# A crystal with a target degree of spin polarisation near the Fermi level among crystals of space group P4mm

Which of 9 crystals of space group P4mm has a degree of spin polarisation near the Fermi level of 12.0 %, within 2.0 %? I worked through them one at a time with WC calculations in Quantum ESPRESSO. The structures were relaxed beforehand with PBE, not with the method used for these values. The mean atomic mass is already known for every candidate, as listed below.

```
candidate   mean atomic mass (u)
CoNi2Pt                       93
Ni2PdPt                      105
Mn3GaFe3Ge                    59
Co2Cu4PdPt                    84
MnFeCo3Ni3                    58
MnFeNi3Pd3                    76
MnFeNi3Pt3                   109
TiAlNiCu                      49
FeNi2Pt                       92
```

In earlier results for crystals of space group P4mm, the ones with a higher mean atomic mass mostly had a higher degree of spin polarisation near the Fermi level, which is what I used here.

First I calculated MnFeNi3Pd3 and got 48.3 %. With the value too high, the next candidate is TiAlNiCu, with a lower mean atomic mass (49 u). It yields 12.4 %. So this is the crystal I was looking for.